Using PBEsol+D3(BJ) in SIESTA 5.4.2, we calculate the minimum direct gap of 8 crystals of three elements one after the other until one reaches 0.978 eV within 0.200 eV. Before these calculations, we relax the crystal structures with LDA. The table below gives the known mean atomic mass of each candidate.

```
candidate        mean atomic mass (u)
MgZn4S5 (R3m)                    44.6
Si2GeO6 (C2)                     25.0
AlGa4Sb5 (R3m)                   91.5
AlGa4P5 (R3m)                    46.1
AlAgTe2 (I-42d)                  97.5
AlGa4N5 (R3m)                    37.6
AlGa4As5 (R3m)                   68.0
Si2CO6 (C2)                      18.2
```

The choice of the next candidate follows a trend seen in earlier results for crystals of three elements: a higher mean atomic mass mostly comes with a smaller minimum direct gap. We take Si2GeO6 first and obtain a minimum direct gap of 4.942 eV. Too high a value calls for a higher mean atomic mass. With 91.5 u, AlGa4Sb5 fits, and its calculation yields 0.394 eV. Since the result falls short of the target, the next candidate has a lower mean atomic mass. We take AlGa4As5 (68.0 u) and find 0.918 eV. This crystal matches the target 0.978 eV and ends the search after three runs.